## Searching among crystals of space group P-4m2 for a crystal with a target density

The task is to find, among 9 crystals of space group P-4m2, one with a density of 6.372 g/cm³ ± 0.200 g/cm³. Candidates are calculated one after another with CHGNet 0.3.0 in the chgnet package. As a guide, the mean atomic mass of each candidate, already known, is listed in the following table.

```json
[
  {"candidate": "Li2ZnCdP2", "mean atomic mass (u)": 42},
  {"candidate": "HfTi2WO8", "mean atomic mass (u)": 49},
  {"candidate": "MgZnO2", "mean atomic mass (u)": 30},
  {"candidate": "LaTaO4", "mean atomic mass (u)": 64},
  {"candidate": "ZrHfO4", "mean atomic mass (u)": 56},
  {"candidate": "ZnCdO2", "mean atomic mass (u)": 52},
  {"candidate": "GaAlSb2", "mean atomic mass (u)": 85},
  {"candidate": "GaAlN2", "mean atomic mass (u)": 31},
  {"candidate": "ZnCdTe2", "mean atomic mass (u)": 108}
]
```

For crystals of space group P-4m2, earlier results suggest that the mean atomic mass and the density mostly rise together. Candidates with a higher mean atomic mass are therefore expected to have a higher density. Candidate 1 is MgZnO2, giving 4.085 g/cm³. Because the last result falls short of the target, LaTaO4 is taken next for its higher mean atomic mass of 64 u. Its result is 8.378 g/cm³. From the last two points, a straight line suggests a mean atomic mass of about 48 u. Among those left, HfTi2WO8 is closest at 49 u. Its result is 6.301 g/cm³. The result matches the target of 6.372 g/cm³ within the tolerance, and this crystal is the one sought. The search ends after three runs.